The question is at which biaxial strain in the (110) plane the volume per atom of Rb2SnBr6 (Fm-3m) comes to 36.081 Å³ to within 0.100 Å³. It is answered by calculations with r2SCAN in VASP. The protocol allows calculations at -1.5, 0, +1.5 and +3 % and at no intermediate or further settings.

An initial run at +1.5 % returns 35.210 Å³.

At this stage the result is too low, and stretching a crystal usually gives it more volume. Setting +3 % is therefore run next. It gives 36.015 Å³. That lies within the tolerance, and no further runs are needed.